Target: a formation energy of -0.099 eV/atom for CaCu5 (P6/mmm), within 0.020 eV/atom, reached by adjusting the share of Cu replaced by Pt. Method: r2SCAN, in VASP 6.6.1. We can perform runs at 0, 20, 60, 80 and 100 %, but at no other settings.

We begin at 60 %, which yields -0.506 eV/atom. Since the result is too low and the direction of change is not yet known, a second setting, 0 %, is tested. It gives -0.112 eV/atom. That is within the tolerance, and no further run is needed.